# Exercise: screening crystals that contain bismuth by minimum direct gap

Among 8 crystals that contain bismuth, one with a minimum direct gap of 1.172 eV, within 0.070 eV, is to be found. Candidates are calculated one by one with LDA in FLEUR. The atomic positions and cell shapes come from an earlier relaxation with PBE.

To guide the search, we use the mean atomic mass of each candidate, which is already available:

```
candidate	structure	mean atomic mass (u)
Bi2SeO2	I4/mmm	106
CsZr2BiO6	P4/mmm	62
BaMg2Bi2	P-3m1	121
Li2NbBiO6	R-3	41
BiSbO4	Cmmm	66
LiTl2Bi3Se6	C2/m	126
LaAl2BiO6	P-3m1	50
AlGaBi2O6	R-3	61
```

Among crystals that contain bismuth, a higher mean atomic mass mostly goes with a smaller minimum direct gap, according to earlier results. This helps us choose the next candidate. We start with BaMg2Bi2. The calculation gives 0.384 eV. The result is below the target. The next candidate should have a lower mean atomic mass, so we take Bi2SeO2 (106 u) and obtain 1.221 eV. We have found the crystal we were looking for, which ends the search.